### Reaching a target volume per atom in ScTaCl8 (P2) by varying the biaxial strain in the (001) plane

The question addressed by these PET-OMat-S+D3(BJ) calculations in UPET 0.3.1 is at which biaxial strain in the (001) plane the volume per atom of ScTaCl8 (P2) equals 26.62 Å³, within a tolerance of 0.09 Å³. Only the settings -1, 0, +1 and +2 % were available for the runs.

Starting from −1 %, the first result is 26.03 Å³. At this point the result is too low. It is known that stretching a crystal usually gives it more volume. This points the search toward +1 %, where the value is 26.88 Å³. A linear estimate from the last two results places the target near +0.4 %, so the next run is at 0 %, the closest available setting. It yields 26.44 Å³. Both neighbouring settings, 0 % and +1 %, miss the tolerance, although the target of 26.62 Å³ lies between their results. The search therefore reports 0 % as the closest, with 26.44 Å³. Interpolating linearly between the two results gives an estimate of about +0.4 %.